Finding the thickness of a film with (001) faces that gives SiO2 (rutile) a desired ionisation energy

The question addressed here is at which thickness of a film with (001) faces the ionisation energy of SiO2 (rutile) reaches 8.01 eV, within 0.01 eV, and it is answered by HSE06 calculations in Quantum ESPRESSO. Before these calculations were carried out, the crystal structures had been relaxed with a different method, r2SCAN. Calculations are available only at 4, 6.7, 9.4 and 12.1 Å, so the answer can be given only in terms of these settings.

The search begins at 4 Å, where the calculation yields 8.08 eV. With the first run at one end of the range producing a value that was too high, only settings lying on one side were left to examine. Of these, 6.7 Å came next, and the result was 8.01 eV. This meets the target: at 6.7 Å the value is 8.01 eV, reached after two runs in total.